A survey of crystals that contain nickel in search of a wanted formation energy

The task is to pick, from 10 crystals that contain nickel, a crystal with a formation energy of -0.441 eV/atom within 0.040 eV/atom. We calculate the formation energy with r2SCAN in VASP, one candidate at a time. For each candidate the mean nearest-neighbour distance is already known from earlier calculations. These values are collected below.

| candidate | structure | mean nearest-neighbour distance (Å) |
|---|---|---|
| Ti2FeNiO6 | R3 | 1.921 |
| Ta2Ni5Pd5 | Pmmm | 2.621 |
| Fe12CoNiPt2 | I4/mmm | 2.494 |
| Al2CoNi | P2_1 | 2.375 |
| NiBiO3 | Imma | 2.040 |
| CoNi3Si2Ge2 | Pmm2 | 2.333 |
| CoNi5Ir2Si8 | Pm | 2.288 |
| MnNi6Sn | Fm-3m | 2.568 |
| KNi2Sb2P2 | Immm | 2.462 |
| Ga3Ni2 | P-3m1 | 2.421 |

Earlier results help here. Among crystals that contain nickel, those whose mean nearest-neighbour distance is larger mostly have a formation energy that is higher, and this guides the choice. The first candidate is Ti2FeNiO6, and its formation energy comes out as -2.541 eV/atom. Since the result is too low, we move to MnNi6Sn, whose mean nearest-neighbour distance of 2.568 Å is larger. Its result is -0.139 eV/atom. A linear estimate from the last two results suggests a mean nearest-neighbour distance near 2.487 Å. The closest remaining candidate is Fe12CoNiPt2, at 2.494 Å, which yields -0.135 eV/atom. The result for Fe12CoNiPt2 moved away from the target, against the rule of thumb, so the mean nearest-neighbour distance is evidently not all that matters. Since the result is too high, we move to Ga3Ni2, whose mean nearest-neighbour distance of 2.421 Å is smaller. Its result is -0.438 eV/atom. This is the crystal we wanted, and the search ended after four runs.